At which pressure does the minimum direct gap of AlInAs2 (P-4m2) come to 0.689 eV, to within 0.009 eV? We answer this question with PBEsol calculations in VASP 6.6.1. Only the settings 0, 0.5, 1 and 2 GPa may be used for runs. Intermediate values are not accessible.

At 0 GPa, the initial run gives 0.637 eV.

The first run was placed at one end of the range of settings, and its result came out too low. Only settings on one side are left to try, so the search moves to 1 GPa, which gives 0.730 eV.

A linear estimate from the last two results places the target near 0.56 GPa. We therefore run at 0.5 GPa, the nearest setting available, and obtain 0.684 eV.

The result is within the tolerance, so the target of 0.689 eV is met and no further runs are needed.